The aim here is to find the biaxial strain in the plane normal to [001] at which the band gap of CsSnI3 (cubic perovskite) reaches 0.50 eV, within 0.01 eV. Calculations with PBE in the unnamed plane-wave code provide the answer. Runs are available at 0, +0.6, +1.2, +1.8, +2.4 and +3 % and at no other settings.

To begin with, a run at 0 % gives 0.45 eV.

Since the opening run was already at an extreme setting and fell short, the search could only move in one direction from there. It turned next to +1.2 %, which yields 0.52 eV.

On a linear estimate, the target lies at about +0.86 %. The nearest setting that can be used is +0.6 %, and it gives 0.50 eV.

The result sits close enough to the target to count as a hit, and the search finishes after three runs.